# Screening of crystals of three elements for a target mean nearest-neighbour distance

Target: a mean nearest-neighbour distance of 2.5334 Å within 0.0200 Å, among 11 crystals of three elements. Each candidate was calculated individually with PET-OMAD-S using UPET. The candidates and their known values of mean atomic mass are given in the table below.

```
candidate          mean atomic mass (u)
Ga2CoRu (Heusler)                  74.9
HfNbB4 (Pmmm)                      52.4
In7As2P5 (R3m)                     79.2
GaIn3N4 (P-4m2)                    58.8
MgBe2N2 (P-3m1)                    14.1
HfSnS4 (I-4m2)                     70.9
Co8SiGe3 (P-6m2)                   59.8
Zr2HfO6 (Immm)                     50.8
CaZn2Si2 (P4/nmm)                  45.4
NaLiCl2 (Amm2)                     25.2
ScInSn2 (Heusler)                  99.3
```

Among crystals of three elements, a higher mean atomic mass has mostly gone with a larger mean nearest-neighbour distance in earlier results, and the selection was made accordingly. The first candidate is HfNbB4, with a mean nearest-neighbour distance of 2.0092 Å. Since the value falls short of the target, In7As2P5 was taken next because of its higher mean atomic mass of 79.2 u. The result is 2.5606 Å. Connecting the last two results by a straight line gives a mean atomic mass of about 77.9 u for the target. The next candidate, Ga2CoRu (74.9 u), gives 2.5286 Å. With this result within the tolerance, the search is complete. It required three runs.